At which share of In replaced by Pd does the volume per atom of In2Au (antifluorite) come to 19.4 Å³, within 0.1 Å³? The question was answered with r2SCAN calculations carried out in the unnamed code. Runs are available at 0, 12.5, 50, 87.5 and 100 % and at no other settings, which means the setting in question can only be one of these.

A first calculation at 100 % yields 19.1 Å³. With the first run placed at an extreme setting and its result too low, the remaining choices all lay on one side of it. The search therefore continued with 87.5 %, and the result there was 19.4 Å³. That is close enough to 19.4 Å³ to fall within the tolerance, and no further runs were needed.